This entry finds the biaxial strain in the (0001) plane at which the density of Si5Sn (P3m1) reaches 3.31 g/cm³, within 0.01 g/cm³. Calculations with TPSS in VASP 6.6.1 supply each value. Runs are possible at -2.4, -1.2, 0, +1.2 and +2.4 % only.

The initial setting is 0 %, and the result is 3.19 g/cm³.
The value so far is too low. Since stretching a crystal usually lowers its density, the search moves to -1.2 %, which gives 3.25 g/cm³.
A straight line through the two latest results meets the target near -2.4 %. The closest available setting is -2.4 %, which gives 3.31 g/cm³.
The value falls within the tolerance of the target, which ends the search.